Finding a crystal with a chosen band gap among crystals that contain molybdenum

Here we have 14 crystals that contain molybdenum, and we look for one with a band gap of 0.83 eV, within 0.04 eV. The band gap is calculated for one candidate at a time with optB88-vdW in CP2K. Before these calculations, the crystal structures had been relaxed with a different method, r2SCAN+D3(BJ).

We already have the mean atomic mass for all candidates, as listed here:

| candidate | mean atomic mass (u) |
|---|---|
| Mo4Te3SeS4 (Pm) | 81 |
| WMoTeSe2S (Pm) | 100 |
| W2Mo2Se3S5 (Cm) | 80 |
| WMo3Se2S6 (Imm2) | 68 |
| NbWMo2Se8 (Pmm2) | 92 |
| VReMo2S8 (Imm2) | 57 |
| Ti2WMoS8 (Pm) | 53 |
| W2Mo3Se7S3 (Cm) | 87 |
| Mo2TeSe3 (P3m1) | 93 |
| NbMo3S8 (Imm2) | 53 |
| TiMoS4 (R3m) | 45 |
| W3MoTe2Se6 (Pmm2) | 115 |
| ReWMo2S8 (Cm) | 68 |
| ReMo3S8 (Imm2) | 61 |

To choose well, we use what earlier results show for crystals that contain molybdenum, namely that a higher mean atomic mass mostly comes with a larger band gap. We begin with Ti2WMoS8, and the result is 0.00 eV. Too low. So we look for a higher mean atomic mass and choose Mo2TeSe3, at 93 u. Its result is 0.66 eV. A straight line through the last two results puts the target at a mean atomic mass of about 103 u. Of the crystals left, WMoTeSe2S comes nearest, with 100 u, and it gives 0.73 eV. If we draw a straight line through the last two results, the target falls at a mean atomic mass of about 110 u. The closest remaining candidate is W3MoTe2Se6 (115 u), which gives 0.83 eV. So this is the crystal we were looking for, and the search stops here after four runs.